# A crystal with a specified electron affinity from among sheets that contain selenium

Calculations with VASP 6.6.1 at the PBE+D3(BJ) level were carried out candidate by candidate to find which of 12 sheets that contain selenium has an electron affinity of 4.249 eV within 0.040 eV. The following table collects the band gaps of the candidates, which are known from earlier calculations.

| candidate | form | band gap (eV) |
|---|---|---|
| ZrHfSeS3 | 2 layers | 0.74 |
| BiSb5Te6Se3 | 2 layers | 0.39 |
| AlGaIn2Se6 | single layer | 1.16 |
| ZrHf3Se7S | 2 layers | 0.40 |
| Bi2Se3 | 2 layers | 0.49 |
| Bi2Se2S | 2 layers | 0.53 |
| InCuP2Se6 | 2 layers | 0.81 |
| In8Te2Se5S | single layer | 1.51 |
| MoSe2 | turned 180°, Se over a hollow | 1.18 |
| ZrHfSe4 | 4 layers | 0.24 |
| TiPtSnSe6 | 2 layers | 0.47 |
| HfSn3Se8 | 2 layers | 0.27 |

The choice among the candidates is guided by earlier results for sheets that contain selenium, in which a larger band gap mostly came with a smaller electron affinity.

The search starts with Bi2Se3, which yields an electron affinity of 5.087 eV.

Being too high, this led us to a candidate with a larger band gap, namely AlGaIn2Se6 (1.16 eV), for which the calculation gives 4.241 eV.

The search therefore ends with this crystal, which is the one that was sought.